Calculations with HSE06 in the unnamed code, done one candidate at a time, are used to find which of 9 crystals that contain lithium has a mean nearest-neighbour distance of 2.7472 Å within 0.0300 Å. The mean atomic mass of each candidate is already known:

```json
[
  {"candidate": "LiPd2Sn", "structure": "Heusler", "mean atomic mass (u)": 85},
  {"candidate": "LiAlTe2", "structure": "P3m1", "mean atomic mass (u)": 72},
  {"candidate": "Li3VTe4", "structure": "P-43m", "mean atomic mass (u)": 73},
  {"candidate": "LiTa2AgO6", "structure": "R3", "mean atomic mass (u)": 57},
  {"candidate": "Li2HgSiSe4", "structure": "Ama2", "mean atomic mass (u)": 70},
  {"candidate": "LiNb2AgO6", "structure": "R3", "mean atomic mass (u)": 40},
  {"candidate": "LiNbSe3", "structure": "R3c", "mean atomic mass (u)": 67},
  {"candidate": "LiIn2BiSeS", "structure": "Imm2", "mean atomic mass (u)": 93},
  {"candidate": "Li2GaInS4", "structure": "I-4", "mean atomic mass (u)": 41}
]
```

Within crystals that contain lithium, earlier results link a higher mean atomic mass to a larger mean nearest-neighbour distance in most cases, which guides the choice of candidates.

1. Li3VTe4 comes first. Its mean nearest-neighbour distance is 2.5929 Å.
2. With the result too low, LiPd2Sn is chosen for its higher mean atomic mass of 85 u. It returns 2.7231 Å.

The search ends here, since this crystal meets the target of 2.7472 Å.